## Computational screening of crystals of three elements by band gap

Among 11 crystals of three elements, we search for one with a band gap of 3.601 eV within 0.100 eV. Candidates are computed one by one using WC in GPAW. Before the present calculations, each structure was relaxed with PBEsol.

For every candidate, mean atomic mass is known in advance:

| candidate | mean atomic mass (u) |
|---|---|
| BaPd2Bi2 (P4/mmm) | 154 |
| Fe2CoCu (Pmmm) | 59 |
| BPO4 (P3_121) | 18 |
| CeTl3F6 (Fm-3m) | 87 |
| GaIn2Sb3 (P3m1) | 111 |
| Si3SnO8 (C2) | 28 |
| Fe2PdPt (Pmmm) | 103 |
| TiWO5 (Pmc2_1) | 45 |
| Y3TaO7 (Cmcm) | 51 |
| CaBe2N2 (P-3m1) | 17 |
| Cd6SeS5 (P3m1) | 76 |

Earlier results for crystals of three elements indicate that those with a higher mean atomic mass mostly have a smaller band gap, which is used to guide the search.

Starting with Cd6SeS5 yields 0.631 eV. Next is BPO4, whose mean atomic mass of 18 u is lower. Its result is 7.254 eV. A straight line through the last two results puts the target at a mean atomic mass of about 50 u. Closest among those left is Y3TaO7 (51 u), which gives 3.465 eV. Linear estimation from the latest pair suggests a mean atomic mass near 50 u, so TiWO5 (45 u) is next, yielding 0.859 eV. For TiWO5, the value departs from the target despite the guidance from mean atomic mass. Other factors evidently matter, and the search goes on. Since the value is too low, Si3SnO8 is tried next, having a lower mean atomic mass of 28 u. It yields 3.564 eV. Since this agrees with the target of 3.601 eV, the search ends with this crystal.